# ZrHfGe2O8 (I-4): adjusting the biaxial strain in the (001) plane to obtain a set volume per atom

For ZrHfGe2O8 (I-4), the biaxial strain in the (001) plane was varied to bring the volume per atom to 10.555 Å³, within 0.010 Å³. Each run was a PBE calculation in VASP 6.6.1. Because runs were possible at -0.8, 0, +0.8 and +1.6 % only, the search was restricted to this set of settings.

The first run, at 0 %, gave 10.651 Å³. At this point the value was too high. From physics, stretching a crystal usually gives it more volume. Following this, -0.8 % was run next and gave 10.553 Å³. This met the target of 10.555 Å³ within the tolerance, so the search was complete. By interpolating between the runs, I estimated that exactly 10.555 Å³ would be reached at about -0.784 %.